**WMoSe4 (single layer): finding the biaxial strain in its plane that gives the wanted minimum direct gap**

We calculate the minimum direct gap of WMoSe4 (single layer) with PBEsol in ABINIT 10.8.3 at several values of the biaxial strain in its plane, and stop when it reaches 1.49 eV within 0.01 eV. We restrict the search to 0, +1, +2 and +3 %, since the setup allows runs at these settings only.

We begin with a run at +2 %, which gives 1.40 eV.
Since the value is too low and one point gives no direction, we make a second run at 0 %. It yields 1.55 eV.
A straight line through the last two runs reaches the target at about +0.8 %. The nearest available setting is +1 %, and it gives 1.49 eV.
This is within the tolerance, so the search ends.